Calculations with PBEsol in VASP 6.6.1 are made one candidate at a time to find which of 12 crystals of space group I-4 that contain tin has an elastic constant C33 of 144.6 GPa, within 5.0 GPa. Earlier calculations give the following values of mean nearest-neighbour distance for the candidates.

| candidate | mean nearest-neighbour distance (Å) |
|---|---|
| Be2GeSnAs4 | 2.32 |
| MoSnSe4 | 2.40 |
| ZrSnS4 | 2.41 |
| GeSnSe4 | 2.40 |
| HfSnTe4 | 2.74 |
| HfSnSe4 | 2.52 |
| Si9Sn | 2.37 |
| Be2SiSnP4 | 2.21 |
| Be2SiSnAs4 | 2.31 |
| Mg2SiSnN4 | 1.88 |
| Be2SiSnSb4 | 2.50 |
| ZrSnSe4 | 2.54 |

In earlier results for crystals of space group I-4 that contain tin, the elastic constant C33 is mostly lower when the mean nearest-neighbour distance is larger. This relation is used to select the next candidate.

The calculation for Mg2SiSnN4, chosen first, gives an elastic constant C33 of 185.5 GPa. The result is too high. The next candidate, Be2SiSnP4, has a larger mean nearest-neighbour distance (2.21 Å) and gives 143.6 GPa. The result agrees with the target of 144.6 GPa within the tolerance. The search ends with this crystal.